### Screening crystals of space group Pm-3m that contain oxygen for a wanted mean nearest-neighbour distance

Out of 10 crystals of space group Pm-3m that contain oxygen, we want the one with a mean nearest-neighbour distance of 2.1794 Å within 0.0300 Å. The mean nearest-neighbour distance comes from SevenNet-l3i5 calculations in SevenNet 0.13.0, done candidate by candidate.

Below is the mean atomic mass of each candidate, known before the search starts.

| candidate | mean atomic mass (u) |
|---|---|
| Ba3SiO | 91.21 |
| Zr3VO8 | 37.72 |
| Mg3FeO4 | 24.09 |
| Sc3ZnO | 43.25 |
| Ca3GeO | 41.77 |
| Ba3PbO | 127.04 |
| SiPb3O | 133.14 |
| Fe3NiO4 | 36.28 |
| ZnCd3O4 | 58.33 |
| La3YO | 104.33 |

Earlier results tell us that for crystals of space group Pm-3m that contain oxygen, the mean nearest-neighbour distance is mostly larger when the mean atomic mass is higher. That guides the choice here. For Mg3FeO4, the first candidate, the mean nearest-neighbour distance is 2.1423 Å. That is too low, so next we take a crystal with a higher mean atomic mass: Zr3VO8, whose mean atomic mass is 37.72 u. It gives 2.1680 Å. This is close enough to the target of 2.1794 Å, and the search ends with this crystal after two runs.